Which of the crystals of space group P3m1 meets a set minimum direct gap

The target was a minimum direct gap of 2.235 eV, within 0.100 eV, among 15 crystals of space group P3m1. Calculations used r2SCAN in GPAW, one candidate at a time. For reference, the candidates' mean nearest-neighbour distances from earlier calculations were as follows.

| candidate | mean nearest-neighbour distance (Å) |
|---|---|
| Cd6Te3Se2S | 2.6837 |
| Al2BiAs | 2.5592 |
| ScAgS2 | 2.5115 |
| SrGaSnH | 2.1896 |
| MgCd2O3 | 2.0866 |
| YAlN2 | 1.9787 |
| Si4SnC5 | 1.9010 |
| ZnCd2TeSe2 | 2.5821 |
| Al5BP6 | 2.2721 |
| B3AsP2 | 1.9748 |
| YScGaN3 | 2.2476 |
| YAlAs2 | 2.5423 |
| Ti3SiGe4 | 2.4750 |
| YAlP2 | 2.4575 |
| HgZnTe2 | 2.6969 |

The choice of candidates followed a trend seen in earlier results for crystals of space group P3m1: where the mean nearest-neighbour distance was larger, the minimum direct gap was mostly smaller.

The first candidate was Cd6Te3Se2S, with a calculated minimum direct gap of 0.539 eV.

Since the value fell short of the target, YScGaN3 was chosen for its smaller mean nearest-neighbour distance of 2.2476 Å. Its result was 2.236 eV.

This crystal met the target, so the search stopped here.